This section determines, by r2SCAN calculations in VASP, the thickness of a film with (001) faces that brings the work function of TiCoSi (Pnma) to 3.724 eV with a tolerance of 0.004 eV. Each structure had already been relaxed with PBE, and these calculations were performed on the resulting geometries. It should be borne in mind that the workflow permits runs at 3.4, 6.9, 10.3 and 13.8 Å alone.

Run one is made at 10.3 Å and gives 3.732 eV. This is above the target, and a single run does not show which way to move, so a second run is made at 6.9 Å. It gives 3.816 eV. The step took the value away from the target, and so 13.8 Å, on the other side, is tried next. It gives 3.723 eV. The target is reached to within tolerance, and the search ends.

The following table sets out all of the runs above, in the order in which they were performed.

| thickness (Å) | work function (eV) |
|---|---|
| 10.3 | 3.732 |
| 6.9 | 3.816 |
| 13.8 | 3.723 |